## A target volume per atom for SiC (zinc blende): search over the pressure

The pressure is sought at which the volume per atom of SiC (zinc blende) reaches 9.90 Å³, within 0.03 Å³. This is answered by calculations with SCAN in VASP. No settings other than 0, 5, 10 and 15 GPa can be used for the runs.

A first run at 0 GPa gives 10.30 Å³. 10 GPa is chosen next. The reason is that the current value is too high and pressure lowers the volume per atom. The run at 10 GPa gives 9.89 Å³. With this, the tolerance is met after two runs. No further runs are made.